The goal was to identify which of 12 crystals of space group C222 has a density of 7.374 g/cm³ to within 0.200 g/cm³. For this purpose, the density was calculated with PBEsol in SIESTA, one candidate after another.

Each candidate's mean atomic mass was known beforehand and is given in the table below.

```
candidate	mean atomic mass (u)
Si2GeO6	25.0
In8CdPd	113.7
Mg3Ag5	76.5
In8CdPt	122.6
ZrHfTa2O8	63.3
NiCuSn8	107.2
Zr2HfGeS8	57.5
In8CdNi	109.0
AuPdSn8	125.3
CoAuSn8	120.6
Mg3Cu3Ag2	59.9
Mg3CuAg4	71.0
```

Earlier results for crystals of space group C222 show that those with a higher mean atomic mass mostly also have a higher density, and this trend guided the choice among the candidates.

1. We began with NiCuSn8, for which the calculation yields 7.713 g/cm³.
2. The value exceeds the target, and we therefore selected Mg3CuAg4, whose mean atomic mass of 71.0 u is lower. Its calculation gives 7.057 g/cm³.
3. A straight line through the last two results puts the target at a mean atomic mass of about 88.5 u. Of those left, Mg3Ag5 comes nearest (76.5 u), and it gives 7.295 g/cm³.

This candidate is accordingly the crystal in question, which brought the search to an end.